Among 11 crystals that contain tin, the search looks for one with a Debye temperature of 380 K (within 20 K). Each candidate is calculated separately with PBEsol in GPAW. The table below lists the mean nearest-neighbour distance of each candidate, taken from earlier calculations.

| candidate | structure | mean nearest-neighbour distance (Å) |
|---|---|---|
| Ge7Sn | P-43m | 2.4975 |
| Si3Ge4Sn | P-43m | 2.4474 |
| CaSn3 | Cu3Au type | 3.3134 |
| Si5Sn3 | Cmm2 | 2.4716 |
| GeSnTeSe | R3m | 2.8518 |
| Si3SnC4 | P-43m | 1.9405 |
| Ge2SnO6 | C2 | 1.7884 |
| GeSnO4 | Cmmm | 1.9320 |
| CsSnCl3 | cubic perovskite | 2.9750 |
| LiAlSn | half-Heusler | 2.7659 |
| Si10GeSn | Pm | 2.3751 |

Within crystals that contain tin, previous results show an opposite trend between the two properties: as the mean nearest-neighbour distance increases, the Debye temperature mostly decreases. The next candidate is chosen with this in mind.

1. First, LiAlSn is calculated. Its Debye temperature is 344 K.
2. The last result is too low, so a crystal with a smaller mean nearest-neighbour distance is next: Ge7Sn, whose mean nearest-neighbour distance is 2.4975 Å. It gives 314 K.
3. Against the rule of thumb, the result moved away from the target with Ge7Sn. The mean nearest-neighbour distance does not account for everything, so the search goes on. To bring the result up, the search picks a crystal with a smaller mean nearest-neighbour distance: Si10GeSn (2.3751 Å). It gives 504 K.
4. By a linear estimate from the last two results, the target corresponds to a mean nearest-neighbour distance near 2.4550 Å. The closest remaining candidate is Si3Ge4Sn (2.4474 Å), which yields 379 K.

With this result the search is complete. It took four runs in total.